Finding the thickness of a hydrogen-capped film with (110) faces that gives SiGe (zinc blende) a target band gap

The question here is at which thickness of a hydrogen-capped film with (110) faces the band gap of SiGe (zinc blende) reaches 0.88 eV, within 0.03 eV, and we answer it with PBEsol calculations in Quantum ESPRESSO. Runs are only possible at the following settings: 5.9, 7.9, 9.8 and 11.8 Å.

Starting from 5.9 Å, the result is 1.44 eV.

Since the extreme setting we began with gave a value that was too high, the search could only proceed in one direction. Running 9.8 Å next gave 0.98 eV.

The value changed the right way but fell short, so we push on to 11.8 Å, which yields 0.88 eV.

With that, the result sits within the tolerance of the target, and the search closes after three runs.